### Setting the shortest interatomic distance of HgS (zinc blende) by varying the biaxial strain in the plane normal to [001]

We determine the biaxial strain in the plane normal to [001] at which HgS (zinc blende) has a shortest interatomic distance of 2.604 Å. The tolerance is 0.001 Å. Calculations use PBE as implemented in the unnamed code. Calculations are available only at -2.03, 0, +0.64 and +2.07 %.

We start at 0 %. This gives 2.594 Å.

The result to date is too low. The next step follows from the fact that stretching a crystal usually moves its atoms apart. Setting +0.64 % gives 2.597 Å.

A linear estimate from the last two runs points to about +2.13 %. We run the closest available setting, +2.07 %. This yields 2.604 Å.

This is within the tolerance, so no further run is needed.